**Target density of MgGeO3 (C2/c): search over pressure**

Calculations with PBE in VASP were used to determine the pressure at which the density of MgGeO3 (C2/c) reaches 4.267 g/cm³, within 0.010 g/cm³. No settings other than 0, 1.5, 3, 4.5 and 6 GPa were considered in the calculations.

The first run, at 1.5 GPa, gives 4.324 g/cm³. The next run used 0 GPa, which gave 4.265 g/cm³. This setting was chosen on the side indicated by physics, since pressure raises the density and the preceding value was too high. This value lies within the tolerance, so the search was concluded after two runs.